## Search over biaxial strain in the (0001) plane for the target maximum zone-centre phonon frequency without LO shift of GeSiC2 (P3m1)

Runs with PBEsol in Quantum ESPRESSO determine at which biaxial strain in the (0001) plane the maximum zone-centre phonon frequency without LO shift of GeSiC2 (P3m1) equals 857.95 cm⁻¹, within 2.00 cm⁻¹. Only the settings -1, 0, +1 and +2 % are available for runs.

The search begins at 0 %, with a result of 853.88 cm⁻¹.

The first result falls short of the target, but one point does not fix the direction. A run at -1 % gives 862.73 cm⁻¹. Between -1 % and 0 % there is no further setting, and the target of 857.95 cm⁻¹ sits between their results. Neither is within the tolerance. The search reports 0 % as the closest, at 853.88 cm⁻¹, and estimates by a straight line that the target lies near -0.5 %.